### Finding a wanted change in volume per atom among oxygen-doped crystals

Aim: among 13 oxygen-doped crystals, find one with a change in volume per atom of 0.5 %, within 0.1 %. Candidates are calculated one by one with PBEsol in VASP. From earlier calculations, the candidates have the following distances to the site's neighbours:

\begin{tabular}{lrrr}
\hline
candidate & crystal structure & defect & mean distance to neighbours (Å) \\
\hline
K2NaCl3 & P-3m1 & O-doped, cell of 24 atoms & 2.9185 \\
Hf4BC3 & Pm-3m & O-doped, cell of 32 atoms & 2.3109 \\
Zn3MoN4 & Pmn2\_1 & O-doped, cell of 32 atoms & 2.0685 \\
Hf3AlN & Cmcm & O-doped, cell of 30 atoms & 2.2551 \\
TiMo3CN3 & P3m1 & O-doped, cell of 32 atoms & 2.2114 \\
Re2N & P6\_3/mmc & O-doped, cell of 24 atoms & 2.2492 \\
GeN2 & Pa-3 & O-doped, cell of 24 atoms & 1.9632 \\
MoB2 & P6/mmm & O-doped, cell of 24 atoms & 1.7534 \\
GaIn2N3 & P6\_3mc & O-doped, cell of 36 atoms & 2.1394 \\
Sc5AlN6 & P2/m & O-doped, cell of 24 atoms & 2.2450 \\
TaNbC2 & Pmm2 & O-doped, cell of 32 atoms & 2.2923 \\
Sn3N4 & P31c & O-doped, cell of 28 atoms & 2.0859 \\
Hf2SiC & Imm2 & O-doped, cell of 32 atoms & 2.1313 \\
\hline
\end{tabular}

Since a larger distance to the site's neighbours has mostly meant a smaller change in volume per atom for oxygen-doped crystals in earlier results, the next candidate is picked by its distance to the site's neighbours.

Starting with O-doped Hf4BC3, the calculated change in volume per atom is -1.0 %. To go up, the next choice is O-doped Zn3MoN4, whose distance to the site's neighbours of 2.0685 Å is smaller. It gives 0.4 %. The result meets the target of 0.5 %, which ends the search with this crystal.